Determination of the share of Te replaced by Se at which Bi2Sb2Te3S3 (Cm) attains a specified density

Which share of Te replaced by Se gives Bi2Sb2Te3S3 (Cm) a density of 6.26 g/cm³, to a tolerance of 0.01 g/cm³? Runs with r2SCAN+D3(BJ) in VASP settle the question. Only the settings 0, 16.7, 66.7, 83.3 and 100 % may be used for the runs.

At 66.7 %, the starting point, the result is 6.30 g/cm³. With the value too high and only one run available, the direction is unknown, and a second run at 100 % returns 6.23 g/cm³.

From the last two runs, a linear estimate puts the target at about 86 %. At 83.3 %, the nearest setting to this, the result is 6.26 g/cm³. With 6.26 g/cm³ at 83.3 %, the result is within tolerance, and the search ends after three runs.

The complete sequence of runs is tabulated below.

| share replaced (%) | density (g/cm³) |
|---|---|
| 66.7 | 6.30 |
| 100 | 6.23 |
| 83.3 | 6.26 |